**Finding the biaxial strain in the (0001) plane at which MgZnO2 (R-3m) reaches a set band gap**

This search varies the biaxial strain in the (0001) plane for MgZnO2 (R-3m). The target band gap is 2.52 eV, within 0.01 eV. Each run is a calculation with PBE in FLEUR. The available settings are -2.4, -1.6, -0.8 and 0 %. No other setting can be run.

Start at -0.8 %. The run gives 2.48 eV. The value so far is too low. A second run follows at -2.4 %, to see which way to go. Result: 2.57 eV. Drawing a straight line through the last two results points to about -1.51 %. The next run is at -1.6 %, the nearest possible. It gives 2.52 eV. This lies within the tolerance. The search is complete after three runs.